### Adjusting biaxial strain in the (0001) plane to reach a set density for MoSeS (P-3m1)

At which biaxial strain in the (0001) plane does the density of MoSeS (P-3m1) come to 6.0 g/cm³, within 0.1 g/cm³? This is determined by calculations with PET-MAD-S 1.6+D3(BJ) in UPET 0.3.1. The search is confined to 0, +1.2, +2.4 and +3.6 %, since runs are possible at these settings only.

The first run, at +2.4 %, gives 5.7 g/cm³. Status: the value is too low. It is known that stretching a crystal usually lowers its density. Setting +1.2 % lies on the side this indicates, and its result is 5.8 g/cm³. Not far enough yet. At 0 %, further along, the value is 6.0 g/cm³. 0 % gives 6.0 g/cm³, which is within tolerance. The search is complete after three runs.